At what biaxial strain in the (001) plane does the in-plane stress of Mg2ZnCdSeS3 (Cm) reach 1.172 GPa, to within 0.100 GPa? This question is addressed here by calculations with SevenNet-0+D3(BJ) in SevenNet. The set of settings at which calculations were possible is limited to -2.4, -1.2, +1.2 and +2.4 %.

The starting point is -1.2 %, for which the calculation returns -0.638 GPa.
Given that the present result is too low, and given that more stretching needs more tensile stress, the appropriate next setting is +2.4 %. It gives 1.179 GPa.
Since this agrees with the target of 1.172 GPa to within the tolerance, the search concludes after two runs.
Interpolating between the calculated points, a value of exactly 1.172 GPa would correspond to roughly +2.39 %.